At which biaxial strain in the (100) plane does the volume per atom of PtIrSi2 (P2_1/m) reach 14.593 Å³, within 0.030 Å³? Calculations with PET-MAD-S 1.6 in UPET are used to find it. Only the settings -1.5, -0.75, 0, +0.75 and +1.5 % are available for runs.

The search begins at 0 %, which gives 14.736 Å³. The result so far is too high, and stretching a crystal usually gives it more volume. This points to −0.75 %. Result: 14.574 Å³. The target of 14.593 Å³ is reached at −0.75 %, with 14.574 Å³, after two runs. Exactly 14.593 Å³ corresponds to roughly −0.662 %, interpolated between the runs.